We searched for the biaxial strain in the (0001) plane at which NaLiS2 (P3m1) had a volume per atom of 19.23 Å³, allowing a deviation of 0.03 Å³. All runs used PBEsol in VASP. We could only run calculations at 0, +0.5, +1 and +1.5 %, so we limited the search to these settings.

At 0 %, the first calculation gave 18.97 Å³. We were too low at this stage. Since stretching a crystal usually gives it more volume, we moved to +1 %, on the side that should correct this. That run gave 19.29 Å³.

We knew the target lay somewhere between 0 % and +1 %. So we ran +0.5 %, between those two settings, and obtained 19.13 Å³. No available setting gave a value within the tolerance. The target of 19.23 Å³ was between the results for +0.5 % and +1 %, and since these two were neighbours, there was nothing left to test between them. We recorded +1 % as the closest, with 19.29 Å³, and noted that a straight line between the two results crossed the target at about +0.81 %.

The following table summarizes each run described above, from the first to the last.

| strain (%) | volume per atom (Å³) |
|---|---|
| 0 | 18.97 |
| 1 | 19.29 |
| 0.5 | 19.13 |